# Selecting one of the crystals that contain tin by its band gap

Which of 10 crystals that contain tin has a band gap of 1.29 eV, within 0.08 eV? To answer this, we calculate the band gap of one candidate after another with LAK in VASP 6.6.1. All structures entered the calculations in the form obtained from an earlier relaxation with PBE. We have at our disposal the mean atomic mass of each candidate, listed in the table below.

| candidate | structure | mean atomic mass (u) |
|---|---|---|
| ZrHf2SnSe8 | P1 | 100 |
| ZnCdSn2O6 | R3 | 51 |
| InAuPtSn | F-43m | 156 |
| SnPbB12 | P4/mmm | 33 |
| Sn2Bi2O7 | Fd-3m | 70 |
| ZnCdSnPb2Se5 | Cm | 111 |
| NiCu2Sn | Cmcm | 76 |
| LiAlSn2O6 | Pmm2 | 37 |
| TiCo2Sn | Heusler | 71 |
| SiSn3Pb | R3m | 118 |

For crystals that contain tin, earlier results indicate that the band gap is mostly smaller where the mean atomic mass is higher. The choice of candidate is guided accordingly.

The first candidate is ZnCdSnPb2Se5. Its band gap comes out as 0.89 eV.

Since the value is too low, the next candidate should have a lower mean atomic mass. We choose ZrHf2SnSe8 (100 u), which gives 0.57 eV.

Contrary to the guide, the value for ZrHf2SnSe8 departs from the target. The mean atomic mass does not account for everything, and the search is continued. Since the value is too low, the next candidate should have a lower mean atomic mass. We choose TiCo2Sn (71 u), which gives 0.00 eV.

For TiCo2Sn, the value moved away from the target rather than toward it. The mean atomic mass is therefore not the only factor, and the search goes on. As the result is too low, we proceed to SnPbB12, whose mean atomic mass of 33 u is lower. The calculation gives 1.24 eV.

The result matches the target of 1.29 eV within the tolerance, so this is the crystal we were looking for.